I searched 8 crystals of space group P2/c for a maximum zone-centre phonon frequency without LO shift of 724.29 cm⁻¹, allowing 20.00 cm⁻¹. The calculations were made with PBE in VASP, one candidate after another.

The table below lists the volume per atom of each candidate, as known from earlier calculations.

```
candidate,volume per atom (Å³)
MgZnPbN2,14.6
NbBiO4,13.6
CaMgZnN2,13.0
TiWO4,10.9
HfTiSi4,15.2
YTaO4,12.6
LuTaO4,12.6
KSbSe2,34.6
```

Earlier results for crystals of space group P2/c show that those with a larger volume per atom mostly have a lower maximum zone-centre phonon frequency without LO shift. I used this to guide the choice of candidates.

For KSbSe2, the first candidate, the result was 212.93 cm⁻¹. To bring the value up, the next crystal needed a smaller volume per atom. I took HfTiSi4, with 15.2 Å³, and the result was 396.63 cm⁻¹. As the value was too low, I moved to TiWO4, whose volume per atom of 10.9 Å³ is smaller. It gave 722.84 cm⁻¹. This crystal is therefore the one sought, found after three runs.